The aim is to find the strain along [0001] under uniaxial stress at which Ta3Nb5N8 (P3m1) has a mean nearest-neighbour distance of 2.2173 Å, to within 0.0005 Å. I use PET-OMAD-S in UPET. Available settings: 0, +0.5, +1 and +1.5 %. Calculations at other settings are not possible.

At +0.5 %, the result is 2.2143 Å.

The value so far is too low. Since stretching a crystal usually moves its atoms apart, I moved to +1.5 %, which gives 2.2208 Å.

A straight line through the last two runs reaches the target at about +0.96 %. The nearest available setting is +1 %, which gives 2.2176 Å.

It matches the target of 2.2173 Å within the tolerance. Search complete.